This entry determines, by r2SCAN calculations in GPAW 26.7.0, the pressure at which SrSe (rock salt) attains a lattice parameter a of 6.19 Å within 0.01 Å. I can only run calculations at the following settings: 0, 1, 2 and 4 GPa.

At 0 GPa the result is 6.27 Å. The value so far is too high. Since pressure usually shortens the lattice parameters, I move to 1 GPa, which gives 6.23 Å. Drawing a straight line through the two latest results, I expect the target at roughly 2.0 GPa. The nearest setting I can use is 2 GPa. It gives 6.19 Å. This result lies close enough to 6.19 Å, and the search ends after three runs.